At which share of Cl replaced by Br does the density of BeCl2 (Ibam) come to 2.038 g/cm³, within 0.070 g/cm³? This was answered with r2SCAN+D3(BJ) calculations in VASP. Runs were possible only at 0, 25, 50, 75 and 100 %.

Run 1 was made at 100 % and gave 3.539 g/cm³. The search opened at an extreme setting. The value there exceeded the target, so the next run moved inward to 75 %, which yielded 3.193 g/cm³.

The result moved toward the target but fell short. A run further on, at 50 %, gave 2.841 g/cm³. Since the last step had not gone far enough, the search continued to 0 %, which gave 2.049 g/cm³. This was close enough to 2.038 g/cm³ to end the search. In total it took four runs.